The search covers 9 gallium-doped crystals that contain nitrogen, looking for a change in volume per atom of 2.476 % within 0.100 %, and each candidate is calculated individually with r2SCAN in the unnamed code.

For each candidate, the distance to the site's neighbours is known from previous calculations and is shown below.

| candidate | crystal structure | defect | mean distance to neighbours (Å) |
|---|---|---|---|
| Ti2InN | P6_3/mmc | Ga-doped, cell of 32 atoms | 2.988 |
| Si3Ge3N8 | Imm2 | Ga-doped, cell of 28 atoms | 2.010 |
| YScIn2N4 | R-3m | Ga-doped, cell of 32 atoms | 2.245 |
| WN | wurtzite | Ga-doped, cell of 36 atoms | 1.992 |
| AlN | wurtzite | Ga-doped, cell of 72 atoms | 1.942 |
| CuPN2 | I-42d | Ga-doped, cell of 32 atoms | 1.890 |
| Y3InN4 | I4/mmm | Ga-doped, cell of 32 atoms | 2.439 |
| BeSiN2 | Pna2_1 | Ga-doped, cell of 64 atoms | 1.894 |
| HfSiN2O | P2_1 | Ga-doped, cell of 30 atoms | 1.884 |

The choice of candidates is guided by earlier results for gallium-doped crystals that contain nitrogen, in which a larger distance to the site's neighbours has mostly gone together with a smaller change in volume per atom.

For the first candidate, Ga-doped Si3Ge3N8, the calculated change in volume per atom is 0.465 %. As the result lies below the target, the search continues with Ga-doped HfSiN2O, where the distance to the site's neighbours is smaller at 1.884 Å, and obtains 2.419 %. Since this meets the target value 2.476 %, the search is finished.